Adjustment of the shortest interatomic distance of Mo (bcc) by variation of the pressure

For Mo (bcc), the pressure is to be found at which the shortest interatomic distance comes to 2.624 Å, with a tolerance of 0.008 Å. The runs are done with PBE in the unnamed code. Runs may be carried out at -2, -1, 0, 1.8, 4.2, 30, 45 and 60 GPa, and at no other settings.

First, 0 GPa is tried. This gives 2.738 Å. Because pressure usually brings the atoms closer together, a value that is too high indicates on which side the next setting should lie. The setting 4.2 GPa was taken and yielded 2.723 Å. The linear estimate from the last two runs is about 31.9 GPa. At 30 GPa, the closest setting available, 2.652 Å is obtained. From a straight line through the last two results, the target is expected near 40.2 GPa. The run is made at 45 GPa and gives 2.620 Å. The result lies close enough to the target, and no further runs are needed. In total, four runs were made.